At which pressure does the lattice parameter a of ZrHfPb2O6 (P4/mmm) reach 4.07 Å, within 0.01 Å? Runs with LDA in VASP 6.6.1 answer this. The available settings are 0, 4, 8, 12 and 16 GPa. No other setting can be run.

The first run, at 0 GPa, gives 4.10 Å. It is known that pressure usually shortens the lattice parameters. Because the current value is too high, the next run used 4 GPa and obtained 4.07 Å. That result is within the tolerance, and the search stops after two runs.